The target is a mean nearest-neighbour distance of 2.53 Å for Sb2S3 (C2/m), with a tolerance of 0.01 Å. The setting varied is the share of Sb replaced by Bi. Each run uses rev-vdW-DF2 in VASP. Calculations are available only at 0, 25, 50, 75 and 100 %.

A first calculation at 50 % yields 2.58 Å. This value is too high. One run does not show which way to go. A second run is therefore made at 25 %. It gives 2.55 Å.

A straight line through the last two runs reaches the target at about 8 %. The nearest available setting is 0 %. It gives 2.53 Å. The target of 2.53 Å is reached within the tolerance. The search ends after three runs.